Calculations with GLLB-SC in GPAW are used to find which of 17 crystals that contain magnesium has an effective hole mass of 0.82 mₑ. Candidates are taken one by one, and a deviation of up to 0.07 mₑ is accepted. Before these calculations, the structures had been relaxed with r2SCAN.

Earlier calculations give the band gap for each candidate, as listed below.

| candidate | structure | band gap (eV) |
|---|---|---|
| Mg3ZnCd4Te5Se3 | Pm | 1.894 |
| MgPbTeSe | R3m | 1.437 |
| MgCdHgTe3 | Imm2 | 1.302 |
| MgZnHgS3 | P3m1 | 1.951 |
| Ca2MgS3 | P-3m1 | 4.807 |
| MgZnCd2Te4 | Pm | 1.800 |
| Mg4SiGeO8 | P3m1 | 7.273 |
| MgZn3O4 | Cc | 3.264 |
| MgGeAs2 | I-42d | 1.613 |
| MgPbTeSe | P3m1 | 1.798 |
| Mg2ZnCdSe2S2 | Cm | 1.557 |
| MgSnPbS3 | P3m1 | 0.641 |
| MgCd5S6 | Cm | 2.818 |
| MgCd3HgSe5 | Cm | 1.350 |
| Mg3Cd3Te5Se | P3m1 | 1.509 |
| Mg2SiGeN4 | Pc | 5.789 |
| Mg2ZnCdSe2S2 | C2/m | 1.581 |

Previous results for crystals that contain magnesium suggest a link: a larger band gap mostly comes with a larger effective hole mass. The choice of candidates follows this.

The first calculation, for Mg2SiGeN4, gives 1.98 mₑ. Too high. The search moves to a smaller band gap and takes MgZn3O4 (3.264 eV). Its result is 0.85 mₑ. That settles it: this is the crystal that was looked for.